### Adjusting the strain along [001] under uniaxial stress until MgO (P4_2/mnm) has the required minimum direct gap

The question is which strain along [001] under uniaxial stress gives MgO (P4_2/mnm) a minimum direct gap of 5.789 eV, to within 0.006 eV. I answered it with PBE0@PBE calculations in GPAW. The crystal structures used here were relaxed with PBEsol first. Runs are only available at -2, -1, 0, +1 and +2 %.

A first run at −1 % gives 5.844 eV. Too high. With one point the direction is unclear, so a second run at −2 % gives 5.872 eV. A linear estimate from the last two runs points to about +1.0 %, so I ran the nearest setting, +1 %: 5.789 eV. This is within the tolerance, and the search is done.

Full list of runs, in the order in which they were done:

| strain (%) | minimum direct gap (eV) |
|---|---|
| −1 | 5.844 |
| −2 | 5.872 |
| 1 | 5.789 |